Task: find the pressure at which the lattice parameter a of Ba2N (R-3m) reaches 3.97 Å, within 0.01 Å. Calculations with PBE in VASP answer this. Only the following settings are available for runs: 0, 0.5, 1 and 2 GPa.

Starting at 0 GPa gives 4.02 Å. The value is too high. Since pressure usually shortens the lattice parameters, the next run uses 1 GPa, which gives 3.97 Å. That meets the target within the tolerance. The search stops here after two runs.